### In-plane stress of CdSe (wurtzite) as a function of biaxial strain in the (10-10) plane: locating a target value

The question addressed here is which biaxial strain in the (10-10) plane gives CdSe (wurtzite) an in-plane stress of 0.7 GPa, to within 0.1 GPa. Runs are carried out with mBEEF in VASP. The available runs are restricted to -2, -1, +1 and +2 %.

At +2 %, the starting point, the result is 1.4 GPa. It is known that more stretching needs more tensile stress. With the present value too high, the search therefore moves to +1 %, which returns 0.7 GPa. This is within tolerance of the target, so the search ends here.